AlN (wurtzite): finding the share of Al replaced by Ga that gives the wanted density

At what share of Al replaced by Ga does AlN (wurtzite) get a density of 6.02 g/cm³, within 0.10 g/cm³? Calculations with r2SCAN in VASP answer that. The available runs are at 0, 25, 50, 75 and 100 %, and computing at any other setting was not possible.

The first run, at 75 %, gives 5.43 g/cm³. The result falls short, but one point can't tell which way to move. At 25 %, the second run gives 4.03 g/cm³.

Drawing a straight line through the last two points puts the target near 96 %. At 100 %, the closest setting available, the result is 6.08 g/cm³. With 6.08 g/cm³, the run at 100 % meets the target, and the search ends after three runs.

Here are all the runs described above, in the order I made them:

```
share replaced (%)  density (g/cm³)
75                             5.43
25                             4.03
100                            6.08
```